Which of 14 crystals of space group P4mm that contain gold has an elastic constant C33 of 162.8 GPa, within 3.0 GPa? The elastic constant C33 is calculated for one candidate at a time with PET-OMat-S in UPET.

The following values of formation energy come from earlier calculations on the candidates.

| candidate | formation energy (eV/atom) |
|---|---|
| Au5Pd3 | -0.075 |
| ZrInNiAu | -0.348 |
| LaYAu2Bi4 | -0.572 |
| Ni3Au5 | 0.047 |
| ZrInCoAu | -0.270 |
| Au5Pt3 | 0.010 |
| ZrInAuPd | -0.522 |
| BaTaAl4Au4 | -0.271 |
| BaTiAl4Au4 | -0.417 |
| Cd3CoAgAu3 | 0.034 |
| ZrMnInAu | -0.203 |
| Fe2Co3Au3 | 0.097 |
| GaCoAgAu | 0.001 |
| BaHfAl4Au4 | -0.464 |

In earlier results for crystals of space group P4mm that contain gold, those with a higher formation energy mostly also had a higher elastic constant C33. This trend is used to decide which candidate to try next.

BaTaAl4Au4 is calculated first, and its elastic constant C33 is 100.5 GPa. The value is too low, so the search turns to a higher formation energy: Fe2Co3Au3, at 0.097 eV/atom, gives 175.2 GPa. A straight line through the last two results puts the target at a formation energy of about 0.036 eV/atom. Of the remaining candidates, Cd3CoAgAu3 comes nearest (0.034 eV/atom), and it gives 118.6 GPa. Assuming a linear relation through the last two results, the target corresponds to a formation energy of about 0.083 eV/atom. The remaining candidate closest to this is Ni3Au5, with a formation energy of 0.047 eV/atom, and it yields 162.7 GPa. That is within the tolerance, so this is the crystal the search was meant to find.